Of 11 crystals that contain niobium, we looked for one with a formation energy of -1.1281 eV/atom to within 0.1000 eV/atom, calculating the formation energy with PBEsol in VASP 6.6.1 for one candidate at a time. Earlier calculations had given the mean nearest-neighbour distance for every candidate, as listed below.

| candidate | structure | mean nearest-neighbour distance (Å) |
|---|---|---|
| Ca3NbVO8 | Cm | 1.889 |
| Hf2NbO6 | P-3m1 | 2.158 |
| TiNbN2 | I4_1/amd | 2.117 |
| TaNbVC2N | Pm | 2.069 |
| TaNbP2 | Pmm2 | 2.514 |
| Hf3Nb3SnSb | R3 | 2.761 |
| Na2TaNbO6 | C2 | 2.037 |
| NbZn2Ni9 | P4/mmm | 2.492 |
| KCaHfNbO6 | F-43m | 2.156 |
| Nb3CrC2N2 | Cm | 2.119 |
| NbBi2Te3 | P-3m1 | 3.068 |

For crystals that contain niobium, a larger mean nearest-neighbour distance had mostly come with a higher formation energy in earlier results, so the search followed that trend.

The first candidate was Hf2NbO6, with a formation energy of -3.2137 eV/atom. The value fell short of the target, so we moved to a larger mean nearest-neighbour distance and took Hf3Nb3SnSb (2.761 Å), which gave -0.2595 eV/atom. Following a straight line through the last two points to a mean nearest-neighbour distance of about 2.584 Å, we chose TaNbP2 (2.514 Å). The result was -1.0635 eV/atom. This crystal was the one sought, which ended the search.